Which of 10 crystals that contain silicon has a band gap of 5.6 eV, within 0.2 eV? To find out, we calculate the band gap for one candidate after another with DD-r2SCANH in the unnamed code. The geometries were taken from an earlier relaxation with r2SCAN.

For guidance, the table below gives the known mean atomic mass of each candidate.

\begin{tabular}{lrr}
\hline
candidate & structure & mean atomic mass (u) \\
\hline
CdSiAsP & I2\_12\_12\_1 & 62 \\
MgSiO3 & Cmcm & 20 \\
MgSiAsP & I2\_12\_12\_1 & 40 \\
Ba2SiGeO6 & Fm-3m & 47 \\
La2MgSiO6 & R-3 & 43 \\
Hf3SiO8 & Immm & 58 \\
MgSiP2 & I-42d & 29 \\
Sr2SiGeO6 & Fm-3m & 37 \\
Mg2SiGeO6 & C2/m & 25 \\
Ca2SiGeO6 & Fm-3m & 28 \\
\hline
\end{tabular}

Since earlier results for crystals that contain silicon show that those with a higher mean atomic mass mostly have a smaller band gap, we let the mean atomic mass guide which candidate comes next.

A first calculation for Sr2SiGeO6 gives a band gap of 4.5 eV. Because the result is too low, we choose Ca2SiGeO6 next, whose mean atomic mass of 28 u is lower. Its value is 5.6 eV. Since the result agrees with the target value, 5.6 eV, within the tolerance, this is the crystal we wanted.